**Finding the biaxial strain in the (0001) plane at which LiTaO3 (R-3c) reaches a given minimum direct gap**

This search looked for the biaxial strain in the (0001) plane that brought the minimum direct gap of LiTaO3 (R-3c) to 3.49 eV, with a tolerance of 0.02 eV, using r2SCAN in VASP 6.6.1. The set of settings at which runs could be made was restricted to 0, +1.5, +3 and +4.5 %.

The search began at +1.5 %, which gave 3.73 eV. The result was too high. With only one point, the direction was unknown, so +3 % was tried next, and it gave 3.63 eV. From the last two runs, a linear estimate placed the target near +5.1 %. The nearest available setting, +4.5 %, gave 3.49 eV. This met the tolerance, and no further runs were needed. In total, three runs were made.